Among 14 films that contain aluminium, a crystal with a band gap of 0.499 eV, within 0.070 eV, is sought. Candidates are calculated one after the other with LDA in GPAW.

The following table lists the mean nearest-neighbour distance of the candidates, taken from earlier calculations.

```
candidate        crystal structure                     film  mean nearest-neighbour distance (Å)
Al2CoRu(001)                  P2_1                    9.3 Å                               2.3992
Al2GaP3(010)                  Imm2                    5.8 Å                               2.3310
Al5Co2(110)                   C2/m                   10.4 Å                               2.3826
InAlN2(110)                  I-42d                    6.6 Å                               1.8861
AlIn3As4(010)                   Cm                    8.4 Å                               2.5114
Al4SbAs3(10-10)                  –  14 Å, Sb at the surface                               2.4491
AlP(10-10)                wurtzite                    6.7 Å                               2.2898
AlN(10-10)                wurtzite                    8.0 Å                               1.8135
Al2SbAs(11-20)                 R3m                   18.7 Å                               2.4851
Al3Co(111)              Cu3Au type                    4.3 Å                               2.5360
Al2In2As3P(010)                 Cm                   10.2 Å                               2.4353
Al4As3N(10-10)                   –   14 Å, N at the surface                               2.2361
TiTaAl4(010)                  Amm2                    3.9 Å                               2.7039
Al3As2P(100)                 I-4m2                    5.9 Å                               2.3832
```

The selection is guided by a trend seen in earlier results for films that contain aluminium: where the mean nearest-neighbour distance is larger, the band gap is mostly smaller.

1. A first calculation was made for AlP(10-10), giving 1.722 eV.
2. Since the result was too high, TiTaAl4(010) was chosen next for its larger mean nearest-neighbour distance of 2.7039 Å. A value of 0.000 eV was obtained.
3. Drawing a straight line through the last two results gives a mean nearest-neighbour distance of about 2.5839 Å for the target. Among those left, Al3Co(111) (2.5360 Å) is nearest, and it yielded 0.000 eV.
4. The value is too low. The search moves to a smaller mean nearest-neighbour distance. For Al5Co2(110), with 2.3826 Å, the result is 0.000 eV.
5. Since the result was too low, Al2GaP3(010) was chosen next for its smaller mean nearest-neighbour distance of 2.3310 Å. A value of 0.474 eV was obtained.

The target of 0.499 eV is met by this crystal, so the search is ended here.